For KAlAgF5 (Pmmm), we look for the shear strain between [001] and [100] at which the mean nearest-neighbour distance equals 2.033 Å within 0.001 Å. Each run uses PBEsol in VASP. We can run the calculation only at 0, +1.12, +2.25 and +3.38 %.

The search opens with a run at +2.25 %. It yields 2.030 Å.

The value falls short of the target, and one point alone gives no direction. We therefore run at +1.12 % and find 2.033 Å. Here the result reaches the target of 2.033 Å within the tolerance, and the search ends.